### A target formation energy among crystals that contain cobalt

The goal is a crystal with a formation energy of 0.175 eV/atom, within 0.030 eV/atom. The candidates are 12 crystals that contain cobalt. We compute them one after another with PBE in GPAW.

We list the candidates together with their known mean atomic masses.

```
candidate   structure  mean atomic mass (u)
TiCoSn       P6_3/mmc                  75.2
Co8SiGe3        P-6m2                  59.8
LaMnCo           Imma                  84.3
Sc2CoRuO6        C2/m                  34.6
CoCu2Se3        P-6m2                  70.5
CoNiB2           Amm2                  34.8
CoNiB2         P4/mmm                  34.8
CoAgRu2        P6/mmm                  92.2
MnCoNi2B2        Fmm2                  42.1
CoNiSi2        Pmn2_1                  43.4
Co3Ru      Cu3Au type                  69.5
Ga2Co3Sn2          Cm                  79.1
```

Previous results on crystals that contain cobalt indicate that the formation energy is mostly higher where the mean atomic mass is higher. The search relies on this trend. We compute MnCoNi2B2 first and obtain -0.257 eV/atom. The value lies below the target, so we move to a higher mean atomic mass. Co8SiGe3 has 59.8 u and gives -0.139 eV/atom. Since the value is below the target, we try Co3Ru, with a higher mean atomic mass of 69.5 u. This gives 0.164 eV/atom. With this result inside the tolerance, the search identifies this crystal and stops.